## Minimum direct gap of crystals of four elements: search for a target value

The minimum direct gap was to come to 4.00 eV, within 0.10 eV, for one of 12 crystals of four elements. The candidates were calculated singly with HSE03 in VASP. These calculations used structures relaxed previously with PBEsol. The mean atomic mass of each candidate was already known and is listed below.

| candidate | structure | mean atomic mass (u) |
|---|---|---|
| Rb2InAgBr6 | Fm-3m | 87 |
| Zn2In2CdO6 | R3m | 52 |
| MgHg2SeS2 | I-4m2 | 95 |
| Y2ScAlO6 | R-3 | 35 |
| MgTeH2O5 | C2/c | 26 |
| CdHgTeS | P3m1 | 118 |
| Li4YNbN4 | P2/m | 27 |
| KSn2BiO6 | P4/mmm | 58 |
| Si4GeSnN8 | Pm | 30 |
| Sr2ZrTiO6 | I4/m | 41 |
| ScAlBi2O6 | R3 | 59 |
| Al2InBN4 | P3m1 | 29 |

For crystals of four elements, a higher mean atomic mass had mostly gone with a smaller minimum direct gap in earlier results, and this was used to decide which candidate to try. CdHgTeS came first and gave a minimum direct gap of 0.20 eV. Too low, so the search moved to a lower mean atomic mass, choosing Zn2In2CdO6 at 52 u. It gave 1.50 eV. Being too low, the result pointed to a lower mean atomic mass. MgTeH2O5 (26 u) was calculated next and gave 3.99 eV. The crystal sought had been found, after three runs.